Among 9 crystals with the Heusler structure, which one has a band gap close to 0.302 eV? We accept anything within 0.020 eV. Each run is an optB86b-vdW calculation in VASP. First, the known values. Earlier calculations give each candidate's mean nearest-neighbour distance, as listed here.

```
candidate,mean nearest-neighbour distance (Å)
NbAlFe2,2.552
LiAl2Rh,2.605
Ca2AuSb,3.223
Cr2TlCo,2.693
Sr2AuSb,3.387
VNi2Si,2.458
Al2RhOs,2.596
Cr2GaCo,2.522
Ba2AuSb,3.537
```

Among crystals with the Heusler structure, earlier results link the two properties. A larger mean nearest-neighbour distance mostly comes with a larger band gap. That guides the next choice.

We calculate VNi2Si first and get 0.000 eV. That is too low. So we want a crystal whose mean nearest-neighbour distance is larger. We take Ca2AuSb, with a mean nearest-neighbour distance of 3.223 Å. It gives 0.262 eV. Draw a straight line through the last two results. It puts the target at a mean nearest-neighbour distance of about 3.340 Å. Of the crystals left, Sr2AuSb comes nearest, at 3.387 Å. It gives 0.577 eV. Let me write down the range: 3.223 Å to 3.387 Å. That is where the mean nearest-neighbour distance of the crystal we want should fall, given the rule and the results so far. Next to it go the untried candidates. None of them fits inside the range. The search closes after three runs, with Ca2AuSb nearest at 0.262 eV.